Finding a target band gap among crystals that contain selenium

We search 11 crystals that contain selenium for one whose band gap equals 2.15 eV within 0.09 eV. Each candidate in turn gets a calculation with LDA in GPAW. We use crystal structures that PBEsol relaxed beforehand.

We start from the mean atomic mass of each candidate, which the table gives:

| candidate | structure | mean atomic mass (u) |
|---|---|---|
| MgZnSe2 | Pmn2_1 | 62 |
| K2CdSe2O6 | R-3m | 40 |
| HfSe2 | rutile | 112 |
| Ge7TeSe6 | C2/m | 79 |
| Cd2HgTe2Se | P3m1 | 127 |
| Mg3Te2Se | P-3m1 | 68 |
| MgZnSe2 | Cm | 62 |
| Ca2MgSe3 | Immm | 57 |
| Zn2TeSe | P-4m2 | 84 |
| PdPt3Se8 | R-3 | 110 |
| InSe | CsCl type | 97 |

Earlier results for crystals that contain selenium show that those with a higher mean atomic mass mostly have a smaller band gap, and this guides the choice of the next candidate. A first calculation for MgZnSe2 (Pmn2_1) yields 1.69 eV. This is too low, so the next candidate has a lower mean atomic mass: Ca2MgSe3, with 57 u. It gives 2.19 eV. That matches the target of 2.15 eV, and the search stops after two runs.